Crystals with the fluorite structure screened for lattice parameter a

The task is to identify which of 12 crystals with the fluorite structure has a lattice parameter a within 0.090 Å of 5.337 Å, calculating the lattice parameter a with rev-vdW-DF2 in CP2K for one candidate at a time. The following table gives the known mean atomic mass of every candidate.

<table>
<tr><th>candidate</th><th>mean atomic mass (u)</th></tr>
<tr><td>ScI2</td><td>99.59</td></tr>
<tr><td>ZrH2</td><td>31.08</td></tr>
<tr><td>SiO2</td><td>20.03</td></tr>
<tr><td>CoMo2</td><td>83.61</td></tr>
<tr><td>ScH2</td><td>15.66</td></tr>
<tr><td>CdF2</td><td>50.14</td></tr>
<tr><td>CeO2</td><td>57.37</td></tr>
<tr><td>WO2</td><td>71.95</td></tr>
<tr><td>BaF2</td><td>58.44</td></tr>
<tr><td>ScBr2</td><td>68.25</td></tr>
<tr><td>CoSi2</td><td>38.37</td></tr>
<tr><td>TiH2</td><td>16.63</td></tr>
</table>

For crystals with the fluorite structure, earlier results indicate that the lattice parameter a is mostly larger where the mean atomic mass is higher. The choice of candidates follows this trend.

The first candidate is CoMo2, with a lattice parameter a of 5.706 Å.

The result exceeds the target. Moving to a lower mean atomic mass, we take ScBr2 (68.25 u), which gives 6.753 Å.

The result for ScBr2 departs from the expected trend, which shows that the mean atomic mass is only a rough guide. The search proceeds. Since the value is above the target, the next candidate has a lower mean atomic mass: SiO2 at 20.03 u, giving 4.583 Å.

From a straight line through the last two points, the target lies at a mean atomic mass of about 36.78 u, so CoSi2, the nearest remaining candidate at 38.37 u, is next and gives 5.353 Å.

This is the crystal the search was looking for.